Finding a target ionisation energy among films with (0001) faces

Among 11 films with (0001) faces, the task is to find one with an ionisation energy of 3.13 eV, within 0.20 eV. Candidates were run with PBEsol in GPAW, one by one.

The table lists the band gap of the candidates, as obtained in earlier calculations.

```
candidate        crystal structure                   film  band gap (eV)
ZnSnO3(0001)                   R-3                  4.7 Å            2.5
Na3Bi(0001)               P6_3/mmc                  9.6 Å            0.2
SiGe(0001)                    R-3m       19.2 Å, H-capped            0.7
CO2(0001)                   P3_121                  6.1 Å            5.1
Na3Sb(0001)               P6_3/mmc                 18.9 Å            0.5
Bi2O3(0001)                   R-3c                  6.9 Å            2.1
Ge15P2N18(0001)                  –  8 Å, P at the surface            1.0
SiSn(0001)                P6_3/mmc       13.8 Å, H-capped            0.4
Si15P2N18(0001)                  –  7 Å, P at the surface            1.5
In2O3(0001)                   R-3c                  7.2 Å            1.6
Sn3N4(0001)                 P6_3/m                  3.4 Å            1.2
```

Among films with (0001) faces, a larger band gap has mostly gone with a higher ionisation energy in earlier results, and the search uses this.

The search begins with CO2(0001), which gives 9.18 eV.

That is too high, so a crystal with a smaller band gap comes next: Sn3N4(0001), with a band gap of 1.2 eV. It gives 6.14 eV.

Too high, so we looked for a smaller band gap. The choice is Na3Bi(0001), whose band gap is 0.2 eV, and the result is 2.86 eV.

A linear estimate from the last two results points to a band gap near 0.3 eV. The closest remaining candidate is SiSn(0001), at 0.4 eV, which yields 4.52 eV.

The search ends without a crystal to report. Its rule and the results so far say the band gap should lie between 0.2 eV and 0.4 eV, yet every candidate left untried falls outside that range. The nearest result was 2.86 eV, for Na3Bi(0001). The target had been 3.13 eV, and four runs were made in total.